Among 15 crystals that contain silicon, we look for one with a density of 5.8 g/cm³, to within 0.2 g/cm³. Each candidate is calculated in turn, with PBE in the unnamed plane-wave code. The mean atomic mass is already known for every candidate, as listed below.

```
candidate    structure  mean atomic mass (u)
WSi4B           I4/mmm                 51.16
SiGe2N2         P4/mbm                 40.27
Si3S2            Im-3m                 29.68
TlSi2         fluorite                 86.85
SiP5            P6/mmm                 30.49
SiO               Imma                 22.04
Si4N               R3m                 25.27
In2SiS            Pmm2                 72.45
SiB          rock salt                 19.45
HfSi       zinc blende                103.29
Si3Br             Pmmn                 41.04
SiC2            rutile                 17.37
HfWSi3            Pmmn                 89.32
AlSi2           rutile                 27.72
CoSi            P4/mmm                 43.51
```

We can use a trend from earlier results. For crystals that contain silicon, the density is mostly higher where the mean atomic mass is higher.

1. The first candidate, Si3Br, comes out at 2.8 g/cm³.
2. Below the target, so we choose HfWSi3, whose mean atomic mass of 89.32 u is higher, and obtain 8.8 g/cm³.
3. Going by a straight line through the last two points, a mean atomic mass of about 65.18 u should hit the target. The nearest candidate left is In2SiS (72.45 u), giving 4.8 g/cm³.
4. By a linear estimate, the target should sit at a mean atomic mass near 76.67 u. So we try TlSi2, whose mean atomic mass of 86.85 u is closest, and obtain 5.8 g/cm³.

TlSi2 meets the target with 5.8 g/cm³, after four runs in total.